Problem: which of 11 crystals that contain indium has an effective electron mass of 0.65 mₑ, to within 0.02 mₑ? We calculate the effective electron mass with HSE06 in the unnamed code, one candidate at a time.

Previous calculations have already given the band gap of all candidates, summarised below.

| candidate | band gap (eV) |
|---|---|
| AlIn2AsP2 (Cm) | 1.706 |
| La2ScInO6 (P2_1/c) | 5.243 |
| LuIn3C3 (P6_3/mmc) | 0.991 |
| AlInAsP (P3m1) | 1.604 |
| La2ScInO6 (C2/m) | 5.736 |
| ScAlIn2O6 (C2/m) | 3.244 |
| ScInB2O6 (R-3) | 5.981 |
| YIn3C3 (P6_3/mmc) | 1.095 |
| GaIn2AsP2 (Cm) | 1.198 |
| ScIn3C3 (P6_3/mmc) | 1.113 |
| Sc4AlInN6 (Cmmm) | 1.438 |

In earlier work on crystals that contain indium, crystals with a larger band gap mostly had a larger effective electron mass. We rely on this trend, within crystals that contain indium, to pick the next candidate.

1. The first calculation, for ScIn3C3, gives 0.14 mₑ.
2. The result is below target, so La2ScInO6 (P2_1/c), with a larger band gap of 5.243 eV, is next. It gives 0.55 mₑ.
3. As the value falls short of the target, the next candidate is chosen with a larger band gap. This is ScInB2O6 (5.981 eV), which yields 0.66 mₑ.

The search ends here, since this is the crystal we wanted.